For 11 crystals that contain oxygen, the task is to find one whose minimum direct gap equals 5.843 eV within 0.200 eV, by calculating the minimum direct gap of single candidates in the unnamed plane-wave code with HISS. Prior to these calculations, the structures had been relaxed using r2SCAN.

The mean atomic mass of each candidate is already known and is listed below.

| candidate | mean atomic mass (u) |
|---|---|
| Nb6PbO16 (Amm2) | 44 |
| MgAl2O4 (spinel) | 20 |
| SrTiO3 (R-3) | 37 |
| Zn2GaIn3O8 (R-3m) | 48 |
| La2O3 (R-3c) | 65 |
| LiTaO3 (R3c) | 47 |
| Ta2O5 (C2/c) | 63 |
| ScInO3 (R32) | 42 |
| SiO2 (P4_12_12) | 20 |
| AlAgO2 (P6_3/mmc) | 42 |
| BaSrCa2Sb2O (I4mm) | 81 |

Earlier results for crystals that contain oxygen show that those with a higher mean atomic mass mostly have a smaller minimum direct gap. This is used to guide the choice of candidates.

Starting with SiO2, a value of 8.561 eV was obtained.

Since the value was above the target, Nb6PbO16 was tried next, with a higher mean atomic mass of 44 u. The result was 4.021 eV.

A straight line through the last two results put the target at a mean atomic mass of about 34 u. Of the remaining candidates, SrTiO3 came nearest (37 u) and gave 6.201 eV.

To bring the value down, the search moved to a higher mean atomic mass: ScInO3, with 42 u, gave 5.674 eV.

This crystal reproduces 5.843 eV within the tolerance and is therefore the one that was looked for.